Searching crystals of space group Imma for a wanted Young's modulus

We look for a Young's modulus of 224 GPa, within 6 GPa, among 10 crystals of space group Imma, calculating one candidate at a time with SevenNet-0 in SevenNet. Here is the formation energy of each candidate, as found in earlier calculations.

```
candidate,formation energy (eV/atom)
BaPbO3,-1.75
WMoSi4,-0.49
AlInO3,-2.22
ZnCdSiO4,-1.68
ZnCdSnO4,-1.41
ZnCdGeO4,-1.37
AlGaO3,-2.35
LaAlO3,-3.34
AlInCdO4,-1.94
CoCu2S4,-0.21
```

Among crystals of space group Imma, a higher formation energy mostly goes with a lower Young's modulus, according to earlier results. This helps us choose. We start with WMoSi4. Its Young's modulus comes out as 164 GPa. Too low. We pick a crystal with a lower formation energy, ZnCdSnO4 (−1.41 eV/atom), and get 118 GPa. ZnCdSnO4 does not follow the rule of thumb, since its result is further from the target. So formation energy is only a rough guide, and the search continues. Since the value is too low, the next candidate has a lower formation energy: LaAlO3 with −3.34 eV/atom, giving 228 GPa. So this is the crystal we wanted, found after three runs.